This memo records a search for the biaxial strain in the (001) plane at which SiO2 (C2) has an in-plane stress of −0.716 GPa, within 0.200 GPa, using PBEsol in Quantum ESPRESSO 7.5. The set of permitted settings is -2, -1, +1 and +2 %. Runs outside this set are not possible.

The search starts at −2 %, which gives −1.508 GPa. The current value is too low. Since more stretching needs more tensile stress, the next run uses +1 %. It gives 0.916 GPa. By a linear estimate, the target lies at about −1.0 %. Running at the nearest available setting, −1 %, gives −0.792 GPa. This satisfies the tolerance, so no further runs are needed. Total: three runs.